### Selecting from films with (010) faces on the basis of ionisation energy

One at a time, 11 films with (010) faces are calculated with r2SCAN+rVV10 in the unnamed code until one shows an ionisation energy of 6.150 eV, within 0.090 eV.

The mean nearest-neighbour distance of each candidate is known from earlier calculations and is listed below.

```
candidate       crystal structure    film  mean nearest-neighbour distance (Å)
YSc2In2N5(010)               Imm2   6.9 Å                               2.2686
Ca2PbO4(010)                 Pbam  19.8 Å                               2.2047
Nb2O5(010)                   Pmmn   6.4 Å                               1.8649
MgZnO2(010)                Pmc2_1  11.2 Å                               1.9242
Sr2FeO3(010)                 Immm   7.6 Å                               2.1197
FeAsSe(010)                P2_1/c   5.8 Å                               2.2846
KCSN(010)                    Pbcm  16.4 Å                               1.7119
AlGa3PN3(010)                  Cm   6.7 Å                               1.9160
NbAlO4(010)                  Pbcn  11.3 Å                               1.8283
Mg2ZnHgO4(010)               Amm2  12.0 Å                               1.9628
PdS2(010)                    Pbca   5.6 Å                               2.1521
```

Since earlier results for films with (010) faces show a larger mean nearest-neighbour distance mostly going with a lower ionisation energy, the candidates are chosen accordingly. First comes FeAsSe(010), with an ionisation energy of 4.981 eV. With the result below the target, Sr2FeO3(010) is chosen for its smaller mean nearest-neighbour distance of 2.1197 Å. It gives 2.183 eV. Contrary to the rule of thumb, Sr2FeO3(010) moved the result away from the target. The mean nearest-neighbour distance therefore does not decide everything, and the search continues. Next, because the value is too low, comes KCSN(010), whose mean nearest-neighbour distance of 1.7119 Å is smaller. Its result is 6.186 eV. Since this is within the tolerance of the target value, this crystal is the one that was looked for, found after three runs.